# Volume per atom of Si2GeC (P-4m2) as a function of strain along [110] under uniaxial stress

The task is to find the strain along [110] under uniaxial stress at which Si2GeC (P-4m2) has a volume per atom of 15.304 Å³, within 0.006 Å³. The runs use PET-OMat-S in UPET 0.3.1. The calculations can be done at -2.4, -1.6, -0.8 and 0 % and at no other setting.

The first run is at 0 %. It gives 15.337 Å³. Because stretching a crystal usually gives it more volume and the current value is too high, the next setting to try is −1.6 %. This yields 15.261 Å³. The last two runs define a straight line. It hits the target near −0.69 %. The run at −0.8 %, the nearest setting, gives 15.306 Å³. The target was 15.304 Å³. This result is within the tolerance, so the search ends.